Finding the biaxial strain in the (001) plane that gives MgZn2O3 (Cmc2_1) the volume per atom we want

We want the biaxial strain in the (001) plane at which the volume per atom of MgZn2O3 (Cmc2_1) reaches 12.03 Å³, within 0.03 Å³, and we find it with PBEsol calculations in VASP. We can only run calculations at -3, -1.5, 0, +1.5 and +3 %, so those are the settings we have to work with.

Running first at 0 %, we get 11.86 Å³.
Right now we are too low. Here the physics helps: stretching a crystal usually gives it more volume. That points us to +1.5 %, which gives 12.01 Å³.
Close enough: the result sits within the tolerance, so the search ends here.